This section determines the biaxial strain in the (0001) plane at which InAgAsCl (P3m1) has a maximum zone-centre phonon frequency without LO shift of 233.0 cm⁻¹, within 0.8 cm⁻¹, using PET-MAD-S 1.6 in UPET 0.3.1. For this search, the permitted settings are -2, -1, 0, +1 and +2 % and no others.

At 0 %, the first run gives 236.7 cm⁻¹. Too high so far. A single run cannot show the direction, so the next run is at −2 %, which gives 243.8 cm⁻¹. A straight line through the last two runs reaches the target at about +1.0 %. The nearest available setting is +1 %, which gives 232.9 cm⁻¹. Since the result falls within the tolerance of the target, the search ends.